For Zr3AlMo2N6 (P3m1) we seek the strain along [0001] under uniaxial stress that brings its mean nearest-neighbour distance to 2.1776 Å, allowing a tolerance of 0.0010 Å. The calculations are run with PBEsol in the unnamed code. The settings at which a run can be made are -3, -1.5, 0, +1.5 and +3 %, and none besides.

The first run, at -3 %, gives 2.1708 Å. As the current value is too low and stretching a crystal usually moves its atoms apart, the search moves to -1.5 %. This gives 2.1754 Å. The last step went the right way but not far enough, so we go further, to 0 %. This gives 2.1805 Å. No available setting meets the tolerance. The target, 2.1776 Å, falls between the results at the neighbouring settings -1.5 % and 0 %, and the nearer of them is -1.5 %, giving 2.1754 Å. Interpolating linearly between the two, we would reach the target at roughly -0.9 %.

For reference, the following table gathers every run made in this exercise, in the order performed.

| strain (%) | mean nearest-neighbour distance (Å) |
|---|---|
| -3 | 2.1708 |
| -1.5 | 2.1754 |
| 0 | 2.1805 |